Screening crystals of three elements for a target volume per atom

The task is to find, among 12 crystals of three elements, one with a volume per atom of 11.63 Å³, within 0.60 Å³. Candidates are calculated one after another with r2SCAN+D3(BJ)-ATM in the unnamed plane-wave code. We already have the mean atomic mass for each crystal, as follows.

| candidate | structure | mean atomic mass (u) |
|---|---|---|
| Zr2N2O | I4/mmm | 45 |
| NbMoSe4 | Cm | 84 |
| Sc4AlN5 | C2/m | 28 |
| GaIn3O6 | R32 | 51 |
| MgGeBi2 | I-42d | 129 |
| SrCu2S2 | I4/mmm | 56 |
| TiBr2F2 | Cmmm | 49 |
| BiVO4 | I4_1/amd | 54 |
| ZnCdSe2 | P-4m2 | 84 |
| NbAlO4 | Pbcn | 31 |
| Sn2As2O7 | Fd-3m | 45 |
| Y2CdS4 | spinel | 60 |

Among crystals of three elements, a higher mean atomic mass has mostly gone with a larger volume per atom in earlier results. This guides which candidate to try next.

First, BiVO4 is calculated, with a result of 14.22 Å³.

This is too high, so we move to a crystal with a lower mean atomic mass: Sn2As2O7, with 45 u. It gives 12.14 Å³.

That is within the tolerance, so the search ends with this crystal.